We have 13 crystals of space group I-42m. We want one whose effective hole mass is 1.6 mₑ, give or take 0.1 mₑ. The effective hole mass comes from mBJ calculations in VASP, one crystal after another. The atomic positions and cells were first relaxed with PBE.

Each candidate's band gap has been calculated before. The values are listed below.

| candidate | band gap (eV) |
|---|---|
| NaLaZr2O6 | 4.1 |
| TiAl2PbO6 | 1.3 |
| Li3PSe4 | 2.6 |
| Mg2ZnCdS4 | 3.7 |
| SrTiAl2O6 | 2.1 |
| NaLaPb2O6 | 0.5 |
| In4As3P | 0.6 |
| Al4As3P | 2.1 |
| Al4BiSb2As | 1.3 |
| K2Li2HfTiN4 | 3.0 |
| SrZrAl2O6 | 3.8 |
| NaLaHf2O6 | 4.1 |
| ZrHf2SnO8 | 5.0 |

Earlier results for crystals of space group I-42m give a useful rule. A larger band gap mostly comes with a larger effective hole mass. So the band gap guides the choice.

We start with Li3PSe4. The result is 1.3 mₑ.

The result is below the target. Next: a crystal with a larger band gap, namely Mg2ZnCdS4 (3.7 eV). Result: 0.7 mₑ.

Mg2ZnCdS4 breaks the rule of thumb. Its result moved away from the target. Clearly band gap is not the only factor. We go on. Since the result is too low, we choose a crystal with a larger band gap. This is ZrHf2SnO8, at 5.0 eV. Its result is 1.9 mₑ.

The result is above the target. Next: a crystal with a smaller band gap, namely NaLaZr2O6 (4.1 eV). Result: 1.6 mₑ.

That matches the target. The search stops here.